### Locating the pressure at which Co2RuSi6 (P-3m1) attains a prescribed mean nearest-neighbour distance

For Co2RuSi6 (P-3m1), the aim is to find the pressure at which the mean nearest-neighbour distance comes to 2.281 Å within 0.004 Å. Calculations with PBE, carried out in Quantum ESPRESSO 7.5, settle the matter. Only the settings 0, 5, 10 and 20 GPa are open to calculation, which means that the value in question has to be located within this fixed set.

A first calculation at 0 GPa yields 2.307 Å.
It is known that pressure usually brings the atoms closer together. With the current value too high, this fixes the side on which the search must continue, and the run with 5 GPa returned 2.288 Å.
Moving on in the same direction, as the last step did not go far enough, we reach 10 GPa, where the calculation gives 2.269 Å.
With 5 GPa and 10 GPa adjacent among the available settings and their results lying on opposite sides of 2.281 Å, no setting remains that could satisfy the tolerance. The nearest result, 2.288 Å, comes from 5 GPa. A linear estimate between the two suggests that the target would be met at about 6.8 GPa.